### Steering GeSnSe2 (Pmc2_1) towards a target band gap through the strain along [100] under uniaxial stress

The aim here is to find the strain along [100] under uniaxial stress at which GeSnSe2 (Pmc2_1) has a band gap of 1.06 eV, give or take 0.01 eV, using calculations with HSE06@PBE in GPAW 26.7.0. The crystal structures had already been relaxed with rVV10 before these calculations were made. Any answer has to come from a short list, since runs are available at -4.5, -3, -1.5 and 0 % and nowhere in between.

The opening run is made at 0 % and returns 1.15 eV. The search began at an extreme setting, and the result came out too high. That leaves settings on one side only. Trying -1.5 % next gives 1.06 eV. Close enough to the target of 1.06 eV, that result ends the search.